Which strain along [100] under uniaxial stress gives VNiPt (Imm2) a uniaxial stress of 2.71 GPa, within 0.50 GPa? This is found by calculation, with MACE-MPA-0 in MACE 0.3.16. The choice is restricted to -2, -1, +1 and +2 %.

The first run, at +2 %, gives 4.31 GPa.

The value so far is too high. Since more stretching needs more tensile stress, the next setting is -1 %, on the side this points to. It gives -2.82 GPa.

The last two runs, joined by a straight line, point to about +1.3 %. The run is made at +1 %, the nearest setting, and gives 2.36 GPa.

This is close enough, and the search ends.